Matching a target volume per atom among crystals of space group Cmmm

This search looked for a crystal among 11 crystals of space group Cmmm whose volume per atom came to 18.60 Å³ within 0.50 Å³, calculating each candidate in turn with PBE in the unnamed code. The table below gave the known mean atomic mass of each candidate.

\begin{tabular}{lr}
\hline
candidate & mean atomic mass (u) \\
\hline
Zr5N & 78 \\
Se & 79 \\
Ti3SnO8 & 33 \\
Ge2N & 53 \\
GeSn3O8 & 46 \\
Ge5F & 64 \\
YGaF4 & 39 \\
BaZr2O5 & 50 \\
HfSiO4 & 45 \\
SnO & 67 \\
HfS5 & 56 \\
\hline
\end{tabular}

Since earlier results for crystals of space group Cmmm had mostly paired a higher mean atomic mass with a larger volume per atom, this relation was used to pick the next candidate.

First, SnO was calculated, giving 20.42 Å³. The result exceeded the target, and Ge5F, whose mean atomic mass was 64 u, was chosen for its lower mean atomic mass. It gave 24.43 Å³. Ge5F did not follow the expected trend. Its result lay further from the target, showing that more than the mean atomic mass mattered, and the search continued from there. A result that high called for a lower mean atomic mass. The next candidate, Ge2N, with a mean atomic mass of 53 u, gave 18.36 Å³. This crystal met the tolerance, and the search stopped after three runs.